**Finding the biaxial strain in the (0001) plane at which YRu3Si2 (P6/mmm) reaches a target volume per atom**

At which biaxial strain in the (0001) plane does the volume per atom of YRu3Si2 (P6/mmm) reach 15.380 Å³, within 0.020 Å³? Calculations with PET-OMAD-S in UPET answer this. Calculations can be done at -3, -2, -1 and 0 % and at no other setting.

The search begins at 0 %, with a result of 15.674 Å³. It is known that stretching a crystal usually gives it more volume. With the current value too high, the search continues at -2 %, which yields 15.387 Å³. With this value the target of 15.380 Å³ is met, and no further run is needed.